The search covers 12 crystals that contain tin. Its aim is a mean nearest-neighbour distance of 2.13 Å, within 0.03 Å. Each step is one calculation with PBEsol in Quantum ESPRESSO 7.5. The candidates and their known mean atomic masses are listed below.

```
candidate,structure,mean atomic mass (u)
Sn2Se3S,R-3m,84.40
Cu3Au3Sn2,Pmm2,127.37
Si7Sn,P3m1,39.41
HfSnPb2O6,I4/m,80.76
Li4CdAu2Sn,R3m,81.60
Au3Sn2Sb2,Cm,153.12
Sc2SnO5,Pnma,36.08
ZnSnP2,P-4m2,61.51
Ba2TiSnO6,Amm2,53.72
AgSn,P4/mmm,113.29
Zr4Sn2CN,P-3m1,78.54
ZrSnPb2O6,Pmm2,72.03
```

Among crystals that contain tin, a higher mean atomic mass mostly goes with a larger mean nearest-neighbour distance. This rule comes from earlier results. It is used to pick the next candidate. First, Sc2SnO5 is calculated. It gives 1.96 Å. This is below the target. The next candidate should have a higher mean atomic mass. The choice is Ba2TiSnO6 (53.72 u), which gives 2.12 Å. With this result the search is complete after two runs. This crystal is the answer.